Among 11 crystals that contain iron, a crystal is sought whose transverse speed of sound is 2.324 km/s ± 0.040 km/s. Candidates are calculated one by one with EAM in LAMMPS.

Earlier calculations give the following values of mean nearest-neighbour distance for the candidates.

<table>
<tr><th>candidate</th><th>structure</th><th>mean nearest-neighbour distance (Å)</th></tr>
<tr><td>Fe2Co2Ni3Pd</td><td>Pmm2</td><td>2.5168</td></tr>
<tr><td>Fe3Pt5</td><td>Pm</td><td>2.5782</td></tr>
<tr><td>FeCoNi4Pt3</td><td>Cm</td><td>2.5239</td></tr>
<tr><td>Fe6CoNi2Pd2Pt</td><td>Cm</td><td>2.5389</td></tr>
<tr><td>FeCoNi2</td><td>P-3m1</td><td>2.5038</td></tr>
<tr><td>Fe7Ni</td><td>Pmmm</td><td>2.4471</td></tr>
<tr><td>Fe14CoPd</td><td>Pm-3m</td><td>2.4679</td></tr>
<tr><td>FeCo2Pd</td><td>P4/mmm</td><td>2.5947</td></tr>
<tr><td>Fe5CoNi4</td><td>C2/m</td><td>2.5115</td></tr>
<tr><td>Fe2Ni5Pt</td><td>Pmmm</td><td>2.4922</td></tr>
<tr><td>Fe2Co3Pd3</td><td>P4mm</td><td>2.5259</td></tr>
</table>

The choice is guided by earlier results for crystals that contain iron, in which a larger mean nearest-neighbour distance was mostly accompanied by a lower transverse speed of sound.

Calculation begins with Fe2Co2Ni3Pd, which gives 2.453 km/s. The value is above the target, which calls for a larger mean nearest-neighbour distance. Fe2Co3Pd3, at 2.5259 Å, gives 2.325 km/s. The tolerance is met, and this crystal is the one looked for. The search took two runs.